The question here is which of 12 crystals of two elements has an elastic constant C11 of 78 GPa, within 8 GPa. The elastic constant C11 is calculated with PET-OMat-S in UPET 0.3.1, one candidate at a time.

The table below lists the mean nearest-neighbour distance of each candidate, taken from earlier calculations.

```
candidate    structure  mean nearest-neighbour distance (Å)
Nb2Cu           P4/mmm                                 2.61
PdTe2             Pa-3                                 2.77
Ni3Ru       Cu3Au type                                 2.54
NiN        zinc blende                                 1.87
BaAl2      cubic Laves                                 3.19
YS           rock salt                                 2.76
InPb3            Fm-3m                                 3.43
YH3          ReO3 type                                 2.13
TiV2       cubic Laves                                 2.66
CeSn3       Cu3Au type                                 3.34
VAg3            P4/mmm                                 2.81
LuN          rock salt                                 2.38
```

Earlier results help here. Among crystals of two elements, those whose mean nearest-neighbour distance is larger mostly have an elastic constant C11 that is lower, and this guides the choice. For PdTe2, the first candidate, the result is 95 GPa. Being above the target, this points to a larger mean nearest-neighbour distance, so we try VAg3 at 2.81 Å. It yields 95 GPa. The value lies above the target, so the next candidate should have a larger mean nearest-neighbour distance. We choose CeSn3 (3.34 Å) and obtain 83 GPa. The result agrees with 78 GPa within the tolerance, so this is the crystal that was sought.